Among 17 crystals that contain nitrogen, one was sought with an effective hole mass of 0.667 mₑ, within 0.050 mₑ. The AM05 calculations, run in SIESTA, took one candidate at a time. All crystal structures had been relaxed beforehand using PBEsol. The table below shows the band gap for every candidate, taken from earlier calculations.

\begin{tabular}{lrr}
\hline
candidate & structure & band gap (eV) \\
\hline
Hf3Si3N8 & R3 & 2.692 \\
YScAl2N4 & Pmmm & 0.591 \\
TiGeN2O & Cc & 2.526 \\
GaAl3N4 & C2/m & 2.905 \\
ScAlInN3 & Imm2 & 1.818 \\
Y5GaN6 & P-6m2 & 1.010 \\
Y2ScGaN4 & R-3m & 0.468 \\
B2PN & Cm & 1.083 \\
AlGa2N3 & Cm & 2.676 \\
ScAl2GaN4 & R-3m & 1.177 \\
YSc6Ga3N10 & Pm & 0.758 \\
YSc3InN5 & R3m & 0.439 \\
Ge2PNO & Cc & 2.151 \\
Al2Ga3InAs4N2 & Cm & 0.821 \\
YSc2InN4 & Pmm2 & 0.622 \\
Al2GaIn3N6 & P31m & 0.891 \\
Si5GeN8 & Pm & 3.932 \\
\hline
\end{tabular}

Among crystals that contain nitrogen, a larger band gap had mostly gone together with a larger effective hole mass in earlier results. The search made use of this.

The first candidate was YSc2InN4, with an effective hole mass of 0.356 mₑ. With the result too low, the next pick was ScAl2GaN4, whose band gap was larger at 1.177 eV. It gave 0.679 mₑ. That was close enough to 0.667 mₑ, so this crystal was the one the search had been looking for. It took two runs.